In this example we search 8 crystals with the spinel structure for a band gap of 0.929 eV, allowing 0.060 eV, and we calculate the band gap of one candidate at a time with optB88-vdW in CP2K 2026.2.

Before starting, we list the volume per atom of each candidate, which is known from earlier calculations.

\begin{tabular}{lr}
\hline
candidate & volume per atom (Å³) \\
\hline
In2CdS4 & 24.09 \\
Sc2CdS4 & 22.53 \\
Ga2CdS4 & 20.98 \\
La2CdS4 & 29.36 \\
Lu2CdS4 & 24.56 \\
Mg2GeO4 & 10.44 \\
Al2CdS4 & 19.95 \\
Y2CdS4 & 25.57 \\
\hline
\end{tabular}

Within crystals with the spinel structure, earlier results show that a smaller band gap is mostly found together with a larger volume per atom, and we let this guide the choice.

1. Beginning with Lu2CdS4, we find a band gap of 1.105 eV.
2. As the last result is too high, we pick Y2CdS4, whose volume per atom of 25.57 Å³ is larger, and find 1.111 eV.
3. Against the rule of thumb, the result for Y2CdS4 moved away from the target, so the volume per atom alone does not settle the matter. We proceed with the next step. Since the result is too high, La2CdS4 comes next. Its volume per atom of 29.36 Å³ is larger. The calculation gives 0.962 eV.

That falls within the tolerance, so the search ends here with this crystal after three runs.